The task: among 10 crystals that contain aluminium, find one whose shear modulus is 45 GPa, within 1 GPa. We run PBE in GPAW 26.7.0 for one crystal at a time. From earlier calculations, each candidate has a known formation energy. The table collects them.

```
candidate,structure,formation energy (eV/atom)
Al5AsP4,I-4,-0.60
AlInAs2,P-4m2,-0.36
AlAs,zinc blende,-0.49
Al3Ga3Bi2SbAs3,Cm,-0.19
Al3As2P,Cmc2_1,-0.53
Al3NiCu2,P-3m1,-0.35
LaAl2,cubic Laves,-0.50
AlIn2AsP2,P3m1,-0.34
Al2GaSb2As,I-4m2,-0.25
Al2PN,Pmc2_1,-0.80
```

To choose, we use what earlier results show for crystals that contain aluminium. Those with a higher formation energy mostly have a lower shear modulus. Our first calculation is for Al2GaSb2As. It gives 32 GPa. We are below the target. So we look for a lower formation energy. AlAs, at −0.49 eV/atom, gives 40 GPa. The linear estimate from the last two results is a formation energy of about −0.64 eV/atom. Al5AsP4, at −0.60 eV/atom, is the nearest one left. Its result is 45 GPa. The search is over after three runs: this crystal is the one we were looking for.